Target work function search in films that contain silicon

Goal: among 13 films that contain silicon, find one with a work function of 4.678 eV within 0.060 eV. Each candidate is calculated in turn with PBEsol using VASP 6.6.1.

The mean nearest-neighbour distance of each candidate is known from earlier calculations, as listed below.

| candidate | crystal structure | film | mean nearest-neighbour distance (Å) |
|---|---|---|---|
| Ni2SiGe(100) | P2_1 | 13.7 Å | 2.3392 |
| TiSi(001) | Pnma | 7.4 Å | 2.4420 |
| TiNiSi2(100) | Pmn2_1 | 9.5 Å | 2.3821 |
| NiPdSiGe(100) | Pmn2_1 | 8.3 Å | 2.3288 |
| VNiSi(110) | half-Heusler | 7.7 Å | 2.2947 |
| TiSi2(001) | – | 11 Å, Ti at the surface | 2.5149 |
| PtSi(100) | Pnma | 8.4 Å | 2.3855 |
| Hf2Nb3W3Si6Ge4(100) | – | 12 Å, Hf at the surface | 2.6481 |
| Zr2HfTiSi4(100) | – | 7 Å, Hf at the surface | 2.5072 |
| VRuSi(110) | half-Heusler | 8.0 Å | 2.3797 |
| TiMoSi2(100) | Imm2 | 7.7 Å | 2.5135 |
| CoPtSi2(001) | P2_1 | 14.1 Å | 2.3421 |
| TiTaCo2Si2(100) | Pmn2_1 | 3.6 Å | 2.3108 |

The choice is guided by earlier results for films that contain silicon: where the mean nearest-neighbour distance is larger, the work function is mostly smaller.

The first candidate is VRuSi(110), and its work function comes out as 4.260 eV. Since the result falls short of the target, VNiSi(110) follows, with a smaller mean nearest-neighbour distance of 2.2947 Å, and yields 4.875 eV. Drawing a straight line through the last two points suggests a mean nearest-neighbour distance of roughly 2.3219 Å, so NiPdSiGe(100) (2.3288 Å) is next. It gives 4.670 eV. The search ends here, after three runs: this crystal meets the target, 4.678 eV.